This search looks among 9 crystals that contain aluminium for one whose density is 6.8 g/cm³ within 0.3 g/cm³, calculating candidates one by one with PBE in VASP.

The candidates and their known mean atomic mass are listed below.

| candidate | structure | mean atomic mass (u) |
|---|---|---|
| LuTa2AlO8 | P2 | 57.65 |
| AlInCu2Au2 | P-6m2 | 110.47 |
| Al5Cu3AgAu | Cm | 63.04 |
| La2Al2Au6SiSn | C2/m | 138.37 |
| MnAl3Ni4 | Im-3m | 46.33 |
| AlIn3As3P | Pm | 78.40 |
| TiCrAlC | P6_3mc | 34.71 |
| MgAl5 | C2/m | 26.54 |
| Al3SbAsP | Cm | 51.43 |

Among crystals that contain aluminium, a higher mean atomic mass has mostly gone with a higher density in earlier results, which helped direct the search. The search starts with TiCrAlC, for which the density is 4.7 g/cm³. To raise the result, we choose a crystal with a higher mean atomic mass, Al5Cu3AgAu at 63.04 u, which gives 6.7 g/cm³. Since this result lies within the tolerance, the crystal is the one sought, and no further candidates were needed.